Which of the 11 crystals of space group P3m1 has a band gap of 1.736 eV, to within 0.100 eV? The band gap is calculated for one candidate at a time with B3PW91 in PySCF 2.15.1. The crystal structures were relaxed beforehand with PBEsol. Below, the candidates are listed together with their mean atomic mass, which is known beforehand.

| candidate | mean atomic mass (u) |
|---|---|
| CdHgS2 | 94 |
| Al2InSb3 | 89 |
| Al2InAs3 | 66 |
| Al2InP3 | 44 |
| Cd2TeS | 96 |
| Al2SbAs | 63 |
| GaInP2 | 62 |
| Al3AsP2 | 36 |
| Si3Ge3Sn2 | 67 |
| ZnCdSe2 | 84 |
| Al2InBi3 | 133 |

The search draws on a trend seen in earlier results for crystals of space group P3m1, where a higher mean atomic mass mostly comes with a smaller band gap. The first candidate is ZnCdSe2, with a calculated band gap of 1.912 eV. Since the value is too high, CdHgS2 is tried next because of its higher mean atomic mass of 94 u. Its result is 1.366 eV. From the last two results, a linear estimate places the target at about 87 u in mean atomic mass. Among those left, Al2InSb3 is nearest, with 89 u, and returns 1.784 eV. This is the crystal the search was looking for, so it ends here.